# Adjusting the distance to the site's neighbours of Al3As2P (P3m1) by varying the share of Al replaced by Sn

The question here is which share of Al replaced by Sn gives Al3As2P (P3m1) a distance to the site's neighbours of 2.68 Å, to within 0.01 Å. Calculations with PBEsol, run in GPAW 26.7.0, are used to answer it. We can perform runs at 0, 3.7, 8.33 and 16.67 %, but at no other settings.

Starting at 0 %, the result is 2.43 Å. The starting setting was the most extreme one available, and the value it produced was too low. It follows that the answer must lie among the settings on one side only. The next step therefore takes 3.7 %, with the result 2.58 Å. The last two runs, joined by a straight line, point to roughly 6.2 %. The closest setting that can be used is 8.33 %, and it yields 2.60 Å. The last step was not yet far enough. The next setting, 16.67 %, lies beyond it and gives 2.67 Å. This value satisfies the tolerance, so the protocol stops at this point.